The goal is a density of 12.79 g/cm³, within 0.50 g/cm³, among 11 crystals of the CsCl type. Each candidate is calculated in turn, using LAK in VASP.

Known values of mean atomic mass for all candidates:

\begin{tabular}{lr}
\hline
candidate & mean atomic mass (u) \\
\hline
FeSi & 41.97 \\
LiMg & 15.62 \\
IrW & 188.03 \\
LuAu & 185.97 \\
CsK & 86.00 \\
LiCu & 35.24 \\
AlCo & 42.96 \\
AlGa & 48.35 \\
YIr & 140.56 \\
CsI & 129.91 \\
AlNi & 42.84 \\
\hline
\end{tabular}

Guiding the search is a trend seen earlier in crystals of the CsCl type, whose members with a higher mean atomic mass mostly show a higher density.

A first run on CsK yields 1.52 g/cm³. Since the result falls short, the next pick has a higher mean atomic mass: IrW at 188.03 u, yielding 19.94 g/cm³. A linear estimate based on the last two results gives a mean atomic mass of about 148.43 u. Of the remaining crystals, YIr is closest at 140.56 u, and its result is 11.25 g/cm³. Too low. Moving to a higher mean atomic mass, we try LuAu (185.97 u) and get 13.88 g/cm³. The search ends without a match. Going by the results so far and the rule that guided the search, the wanted crystal should have a mean atomic mass between 140.56 u and 185.97 u, but none of the untried candidates falls in that range. The closest result came from LuAu, at 13.88 g/cm³.